# Adjustment of pressure to a target elastic constant C11 in LiZnP (half-Heusler)

Calculations with PBEsol, carried out in VASP, are used to find the pressure at which LiZnP (half-Heusler) has an elastic constant C11 of 152 GPa, to within 3 GPa. At settings other than 0, 3, 6 and 12 GPa, no runs could be done.

At 0 GPa, the first calculation yields 135 GPa. The first run was made at one end of the available range of settings, and its value was too low. Only settings on one side therefore remain, and the next run, at 3 GPa, gives 151 GPa. This result is close enough to the target of 152 GPa, so the search stops here, after two runs in total.